# Screening crystals of space group P3m1 that contain iridium by longitudinal speed of sound

Which of 10 crystals of space group P3m1 that contain iridium has a longitudinal speed of sound of 5.25 km/s, within 0.05 km/s? We calculate the longitudinal speed of sound candidate by candidate with PET-OMat-S in UPET 0.3.1.

For each candidate we already know the mean atomic mass, given below:

| candidate | mean atomic mass (u) |
|---|---|
| Ni2PtIrSi2 | 93.5 |
| Pt2RhIr | 171.3 |
| Co2AgIr | 104.5 |
| Co2NiIr | 92.2 |
| AlPtIr | 138.1 |
| CoIrRuSi6 | 57.9 |
| CuPtIr | 150.3 |
| Cu2RhIr | 105.6 |
| Al3NiIrRu | 72.2 |
| Ni2CuIr3 | 126.3 |

Among crystals of space group P3m1 that contain iridium, a higher mean atomic mass has mostly gone together with a lower longitudinal speed of sound in earlier results, and the search makes use of this.

1. For CoIrRuSi6, the first candidate, we obtain a longitudinal speed of sound of 5.79 km/s.
2. The result lies above the target. We move to a higher mean atomic mass and choose Ni2PtIrSi2 (93.5 u), which yields 4.53 km/s.
3. A linear estimate from the last two results places the target near a mean atomic mass of 73.2 u. We take Al3NiIrRu, the closest remaining candidate at 72.2 u, and obtain 5.85 km/s.
4. Drawing a straight line through the last two results, we expect the target at a mean atomic mass of about 81.9 u. The nearest candidate left is Co2NiIr (92.2 u), which yields 5.23 km/s.

That is within the tolerance, so the search has found its crystal.